The question is which strain along [100] under uniaxial stress gives GeSnO4 (Cmmm) a minimum optical phonon frequency of 117 cm⁻¹, to within 1 cm⁻¹. I answered it with PBE calculations in VASP. Runs are only available at -0.8, 0, +0.8 and +1.6 %.

I started at 0 % and got 120 cm⁻¹.

Too high, but one run can't show which way to move. A second run at +1.6 %: 126 cm⁻¹.

A linear estimate from the last two runs points to about -0.80 %, so I ran the nearest setting, -0.8 %: 117 cm⁻¹.

This is within the tolerance, and the search is done.